Adjusting biaxial strain in the (001) plane to reach a target minimum direct gap for KNbO3 (P4mm)

This section describes a search for the biaxial strain in the (001) plane at which the calculated minimum direct gap of KNbO3 (P4mm) equals 2.572 eV within 0.007 eV. All runs used PBE as implemented in VASP. Runs are available at -2.4, -1.6, -0.8 and 0 % and at no other settings.

Starting at 0 %, we obtain 2.458 eV. Since the first run was made at an extreme setting and the value obtained was too low, the remaining settings all lie on one side. Of these, −1.6 % is the next, and it gives 2.573 eV. With the target of 2.572 eV now matched within the tolerance, the search ends after two runs. Interpolated between the calculated settings, the exact value 2.572 eV lies at approximately −1.586 %.